I want to find the pressure at which Ba2NbBiO6 (P4/mmm) has a mean nearest-neighbour distance of 2.227 Å, within 0.002 Å. For this I use r2SCAN+D3(BJ)-ATM in the unnamed code. My calculations are limited to the following settings: 0, 2.5, 5, 7.5 and 10 GPa.

My first calculation is at 0 GPa. It gives 2.249 Å. I have a value that is too high. Because pressure usually brings the atoms closer together, the next setting to try is 5 GPa, and it yields 2.227 Å. That is within the tolerance, so I stop here.